This search looks among 9 crystals of space group R3 that contain phosphorus for one with a formation energy of -0.6832 eV/atom, within 0.0800 eV/atom. Candidates are calculated one by one with r2SCAN in the unnamed code. The table below shows the volume per atom for each candidate. The values come from earlier calculations.

```
candidate       volume per atom (Å³)
Ge3Sn3P8                      22.637
Ti3Cu2P6TeO24                 12.725
Al7As6P                       22.526
TaWMoP3                       14.870
Ti3CuAgP6TeO24                12.977
In7As6P                       28.074
SiBPN4                        11.717
Ti3Ag2P6TeO24                 13.110
Ga7As6P                       22.361
```

For crystals of space group R3 that contain phosphorus, earlier results link the volume per atom and the formation energy. A larger volume per atom mostly means a higher formation energy. The choice of candidates follows this rule.

The first candidate is Ti3Ag2P6TeO24. Its formation energy comes out at -2.3511 eV/atom.

This is too low, so the next candidate has a larger volume per atom: Ge3Sn3P8, with 22.637 Å³. It gives 0.1936 eV/atom.

The value exceeds the target. TaWMoP3, whose volume per atom is smaller at 14.870 Å³, is calculated next. It gives -0.7032 eV/atom.

This matches the target of -0.6832 eV/atom. The search stops with this crystal.